Which of 9 crystals that contain niobium has a density of 8.482 g/cm³, within 0.200 g/cm³? The density is calculated with r2SCAN+rVV10 in the unnamed plane-wave code, one candidate at a time. The table below gives the known mean atomic mass of each candidate.

| candidate | structure | mean atomic mass (u) |
|---|---|---|
| Li2Nb2ZnO7 | I4/mmm | 31.4 |
| MgNb2Pb3O9 | P-3m1 | 65.0 |
| NbW2MoS8 | P-6m2 | 67.8 |
| ScNbSn2F6 | Amm2 | 48.9 |
| NbSnS4 | P-3m1 | 56.6 |
| NbW2MoTe8 | P-6m2 | 131.4 |
| Nb6CoRh | Pm-3 | 89.9 |
| NbW2MoSe8 | P-6m2 | 99.0 |
| Ti5Nb | P-62m | 55.4 |

Previous results for crystals that contain niobium point to a simple pattern. Where the mean atomic mass is higher, the density is mostly higher as well, and the search follows that.

We start with NbW2MoS8. Its density comes out at 6.104 g/cm³. Too low, so the next pick has a higher mean atomic mass. That is NbW2MoSe8, at 99.0 u, and it comes out at 7.821 g/cm³. Below target. Next is NbW2MoTe8, chosen for its higher mean atomic mass (131.4 u), and it gives 8.368 g/cm³. This crystal fits the target, and the search ends here.